# Searching over the share of Te replaced by Se for a wanted lattice parameter b of Ge2SnTe3 (Cm)

Which share of Te replaced by Se gives Ge2SnTe3 (Cm) a lattice parameter b of 12.2870 Å? A result within 0.0600 Å counts as a hit. Runs are made with PBEsol in the unnamed code. Only a fixed set of settings is available. These are 0, 33.3, 50, 83.3 and 100 %.

We begin with 100 %. This gives 12.0933 Å.
The first run was made at an extreme setting. Its result was too low. That leaves only the settings on one side. The next choice is 83.3 %, which gives 12.4064 Å.
The settings 83.3 % and 100 % are neighbours. The target of 12.2870 Å lies between their results. Neither result is within the tolerance. The closer one is 83.3 %, with 12.4064 Å. A straight line between the two results reaches 12.2870 Å at about 90 %.